Crystals of space group Cmcm: search for a crystal with the required mean nearest-neighbour distance

The task was to find which of 12 crystals of space group Cmcm has a mean nearest-neighbour distance of 2.573 Å, within 0.050 Å. The mean nearest-neighbour distance was calculated for one candidate at a time with PBE in VASP 6.6.1.

The table below gives the known mean atomic mass for every candidate.

| candidate | mean atomic mass (u) |
|---|---|
| Cu2AuPdSn2 | 111.3 |
| FePO4 | 25.1 |
| K2AuP | 76.5 |
| TiSi2 | 34.7 |
| VPO4 | 24.3 |
| HfSi2 | 78.2 |
| Hf3Pt2Si3 | 126.2 |
| Au2Pd | 166.8 |
| BaZr2SnO6 | 53.4 |
| KLiZrS3 | 38.9 |
| CaBi2O4 | 74.6 |
| Ti3Co2Si3 | 43.2 |

Previous results for crystals of space group Cmcm had shown that a higher mean atomic mass was mostly accompanied by a larger mean nearest-neighbour distance, and the next pick was based on this.

1. The initial candidate, Ti3Co2Si3, yielded a mean nearest-neighbour distance of 2.368 Å.
2. With the result too low, the search moved to a higher mean atomic mass: CaBi2O4 (74.6 u), which gave 2.367 Å.
3. Against expectation from the mean atomic mass, the result for CaBi2O4 moved away from the target. The search was continued. Since the value fell short of the target, HfSi2 was chosen for its higher mean atomic mass of 78.2 u. The result was 2.571 Å.

The result met the target of 2.573 Å within the tolerance, so this was the crystal being sought.